Using VASP with PBEsol, we calculate the formation energy of 12 crystals that contain lutetium one by one until one comes to -2.13 eV/atom, within 0.10 eV/atom. Known values of the mean nearest-neighbour distance, from earlier calculations, are as follows:

| candidate | structure | mean nearest-neighbour distance (Å) |
|---|---|---|
| LuSc2N3 | P-3m1 | 2.27 |
| CaLu2FeO6 | R-3 | 1.98 |
| Lu2YScO6 | R32 | 2.08 |
| Lu3ScOs8 | P3m1 | 2.71 |
| LuTa2InO8 | P2 | 1.97 |
| LuCuSn | P6_3mc | 2.71 |
| Lu2Si2O7 | P2_1/m | 1.72 |
| EuLuV2Se8 | I-4m2 | 2.36 |
| NaLuS2 | R-3m | 2.72 |
| LuHgSn | half-Heusler | 2.94 |
| LuScO3 | P2_1/m | 2.08 |
| LuInAg2 | Heusler | 2.94 |

Candidates are chosen using a trend seen in earlier results for crystals that contain lutetium. Those with a larger mean nearest-neighbour distance mostly show a higher formation energy.

Starting with LuTa2InO8, we obtain -2.87 eV/atom. Since the value is below the target, we turn to LuSc2N3, with a larger mean nearest-neighbour distance of 2.27 Å. It returns -2.07 eV/atom. That meets the target of -2.13 eV/atom within the tolerance. The search ends here, after two runs.